### Finding the biaxial strain in the (001) plane at which BaLaPbPO6 (F-43m) reaches a set band gap

Calculations with AM05 in SIESTA determine at which biaxial strain in the (001) plane the band gap of BaLaPbPO6 (F-43m) reaches 2.83 eV, to within 0.01 eV. Structures come from a prior relaxation with PBEsol. The accessible settings are limited to 0, +1, +2 and +3 %.

A first calculation at +2 % returns 2.69 eV. This is too low, and a single run does not show which way to go. A second run at +1 % gives 2.76 eV. The linear estimate from the last two runs is about 0.0 %. The closest setting available is 0 %, which gives 2.83 eV. That result meets the target of 2.83 eV within the tolerance. The search stops after three runs.